Search among crystals that contain tin for a chosen volume per atom

Among 10 crystals that contain tin, which has a volume per atom of 22.5 Å³, within 0.5 Å³? To find out, we calculated the volume per atom of one candidate at a time with GFN1-xTB in tblite 0.8.0.

The following table gives the known mean atomic mass of each candidate.

| candidate | structure | mean atomic mass (u) |
|---|---|---|
| Si6Ge7Sn2C | P3m1 | 57.90 |
| SiGe2Sn | P-4m2 | 73.01 |
| Ge3SnC4 | R-3m | 48.08 |
| Ge5SnC6 | Cm | 46.16 |
| Si12SnC3 | P3m1 | 30.74 |
| Si11Sn | Pmm2 | 35.64 |
| Si9Ge2Sn | Fmm2 | 43.06 |
| Si9Sn5 | Imm2 | 60.45 |
| Si5Ge4SnC2 | Cm | 47.81 |
| Si2SnC5 | P3m1 | 29.37 |

Among crystals that contain tin, a higher mean atomic mass mostly goes with a larger volume per atom, according to earlier results. This guides which candidate to try next.

1. Starting with Si9Ge2Sn, we obtain a volume per atom of 24.2 Å³.
2. Too high a value calls for a lower mean atomic mass. The next candidate is Si12SnC3, at 30.74 u, and it gives 18.0 Å³.
3. From the last two results, a straight line suggests a mean atomic mass of about 39.68 u. The nearest candidate still available is Si11Sn, with 35.64 u, and its result is 22.6 Å³.

This crystal is the one we were looking for, and the search ends here.